Finding a target density among crystals of space group P4/nmm that contain fluorine

Goal: pick, from 12 crystals of space group P4/nmm that contain fluorine, a crystal with a density of 4.928 g/cm³ within 0.100 g/cm³. The density comes from r2SCAN runs in VASP 6.6.1, one candidate at a time. Each candidate's mean atomic mass is already known and appears below.

| candidate | mean atomic mass (u) |
|---|---|
| BaLiTeF | 73 |
| CaMnSbF | 59 |
| BaHgAsF | 108 |
| CaCdBiF | 95 |
| BaCdAsF | 86 |
| MgHF | 15 |
| SrMnSbF | 71 |
| BaScGeF | 68 |
| SrAgSF | 62 |
| GeClF | 42 |
| BaBrF | 79 |
| BaZnAsF | 74 |

For crystals of space group P4/nmm that contain fluorine, earlier results link a higher mean atomic mass to a higher density in most cases, and the search follows this trend.

1. Starting with BaZnAsF, we obtain 5.753 g/cm³.
2. Above target. Next comes CaMnSbF, with a lower mean atomic mass (59 u), and the result is 4.862 g/cm³.

That value meets the target, which identifies this crystal and ends the search.